### Screening crystals of space group I4mm for a target band gap

Which of 17 crystals of space group I4mm has a band gap of 2.14 eV, within 0.10 eV? The band gap is calculated with PBEsol in ABINIT 10.8.3, one candidate at a time. Table: formation energy of each candidate, from earlier calculations.

```
candidate      formation energy (eV/atom)
HfTiSn2Pb4O12                      −1.952
Ba3HfSnO7                          −2.845
AgAu5Pt6                            0.009
TaVO5                              −2.450
ZrHfPb2O6                          −2.559
ZrTiMoN3                           −1.386
SrLaAlO4                           −3.260
Ta2VSiC2                           −0.338
Ta2NbSiC2                          −0.361
ZrTiVN3                            −1.631
Ba4I2BrClF4                        −3.110
TaNbO5                             −2.665
TiCu2AgMo                           0.151
LuMgAlO4                           −2.464
BaTi2PbO6                          −2.803
TiTaCu2Ag                           0.080
BaSrTiO4                           −3.109
```

Among crystals of space group I4mm, a higher formation energy has mostly gone with a smaller band gap in earlier results, and the search uses this.

We start with TiTaCu2Ag and obtain 0.00 eV. Too low, so next comes a crystal with a lower formation energy: HfTiSn2Pb4O12, at −1.952 eV/atom. It gives 2.21 eV. That is the crystal sought. Search complete after two runs.